The task here is to find the biaxial strain in its plane at which GaIn3Se3S (single layer) has a band gap of 1.61 eV, allowing 0.02 eV either way. The calculations use PBEsol in GPAW. I can only run the calculation at the following settings: -1.5, -0.75, 0, +0.75 and +1.5 %.

At 0 % the calculation gives 1.72 eV. The value is too high. With only one run I cannot tell in which direction to move, so I try +0.75 % next and obtain 1.60 eV. That meets the tolerance, and the search is complete. To hit 1.61 eV exactly, interpolation between the runs points to about +0.687 %.